The question here is at which biaxial strain in the (0001) plane the density of ZnCdHg2Te2S2 (P3m1) reaches 6.58 g/cm³, within 0.02 g/cm³, and calculations with Stillinger-Weber in LAMMPS 22 Jul 2025 are used to answer it. It should be kept in mind that the available settings are restricted to -2, -1, 0, +1 and +2 %, and no calculation can be performed between or beyond them.

Starting at +2 %, one obtains 6.55 g/cm³. It is known that stretching a crystal usually lowers its density. With the current value too low, this fixes the side on which the search must continue, and the run with 0 % returned 6.70 g/cm³. The target is now bounded by the results at 0 % and +2 %. A run at +1 %, which lies between the two, gives 6.63 g/cm³. Between +1 % and +2 % there is no further setting to try, and neither of them brings the result within the tolerance of the target. The closest approach is that of +2 %, which gives 6.55 g/cm³. If the result varied linearly between the two, it would reach 6.58 g/cm³ at about +1.6 %.